Goal: an ionisation energy of 4.468 eV (tolerance 0.200 eV) among 11 films that contain lithium. Method: r2SCAN in VASP 6.6.1, one candidate per run. I took the structures from an earlier relaxation at the PBEsol level. Earlier calculations provide the band gap for all candidates. I list them here.

```
candidate          crystal structure                     film  band gap (eV)
LiAlS2(11-20)                    R3m                   11.3 Å           2.67
BaLiBi(11-20)                  P-6m2                   12.1 Å           0.32
LiZnP(110)                         –   8 Å, Li at the surface           1.64
Li3Al3Br2F10(110)                  –   9 Å, Br at the surface           5.28
LiAlF4(110)                        –    9 Å, F at the surface           7.52
LiCrPBr(11-20)                  P3m1                    7.0 Å           0.39
Li9CuO5(311)                       –  14 Å, Cu at the surface           2.22
Li6SbAs(10-10)                  R-3m                    6.5 Å           0.80
LiNbO2(11-20)               P6_3/mmc                    7.2 Å           0.52
Li2O(311)                          –  14 Å, Li at the surface           3.15
Li4HN(001)                         –  10 Å, Li at the surface           1.20
```

Among films that contain lithium, earlier results indicate that a larger band gap usually comes with a higher ionisation energy. This tells me which candidate to try.

I started with BaLiBi(11-20) and obtained 2.989 eV. To bring the value up, I picked LiZnP(110), with a larger band gap (1.64 eV), and got 4.208 eV. A straight line through the last two results puts the target at a band gap of about 1.92 eV. Of the remaining candidates, Li9CuO5(311) comes nearest (2.22 eV), and it gave 3.373 eV. Contrary to the rule of thumb, Li9CuO5(311) lies further from the target. The band gap is evidently not all that counts, and I went on with further candidates. Since the value falls short of the target, I took Li2O(311), whose band gap is larger at 3.15 eV. The result was 4.364 eV. This is the crystal the search was meant to find, and no further candidates need checking.